### Screening crystals of space group Fm-3m that contain bromine for a desired Debye temperature

The question considered here is which of 8 crystals of space group Fm-3m that contain bromine reaches a Debye temperature of 97.5 K to within 0.4 K. Calculations in VASP with PBE address it, candidate by candidate.

The volume per atom of each candidate is known from earlier calculations and is listed in the following table.

```
candidate   volume per atom (Å³)
Rb2SeBr6                   35.53
K2ReBr6                    33.52
Cs2AgSbBr6                 36.71
Cs2SnBr6                   39.56
Cs2AlAgBr6                 32.66
Rb2SnBr6                   36.96
Rb2TeBr6                   37.93
Rb2PtBr6                   34.51
```

Among crystals of space group Fm-3m that contain bromine, a larger volume per atom has generally been found to accompany a lower Debye temperature in earlier results. The selection of candidates is guided accordingly.

The search begins with Cs2AlAgBr6, for which the calculation gives 119.2 K. To lower the result, a candidate with a larger volume per atom is selected, namely Rb2TeBr6 (37.93 Å³). It yields 108.1 K. This value is too high, so a crystal with a larger volume per atom is considered next: Cs2SnBr6, whose volume per atom is 39.56 Å³. It gives 97.5 K. The deviation from the target lies within the tolerance. This crystal is accordingly the one sought, found after three runs.